The task is to find the pressure at which Zn2PI (R3m) has a volume per atom of 24.913 Å³, within 0.050 Å³. The calculations are carried out with PBEsol in Quantum ESPRESSO. Calculations can only be run at the following settings: 0, 0.5, 1 and 1.5 GPa.

A first run at 0.5 GPa yields 24.507 Å³.

The current value is too low, and pressure lowers the volume per atom. This points towards 0 GPa, where the result is 24.895 Å³. As this falls within the tolerance, we stop the search, having made two runs in total.